Goal: find the share of Cl replaced by I at which BiSCl (Pnma) has a density of 5.962 g/cm³ (±0.030 g/cm³). All runs used r2SCAN+D3(BJ) in VASP. Runs are only available at 0, 25, 50, 75 and 100 %.

A first run at 75 % gives 6.388 g/cm³. That is too high, and one run doesn't tell which way to go, so I tried 50 %: 6.287 g/cm³.

Right direction, but not far enough, so next is 0 %: 5.945 g/cm³. This is within the tolerance, and the search is done.

For reference, here are all the runs in the order they were made.

| share replaced (%) | density (g/cm³) |
|---|---|
| 75 | 6.388 |
| 50 | 6.287 |
| 0 | 5.945 |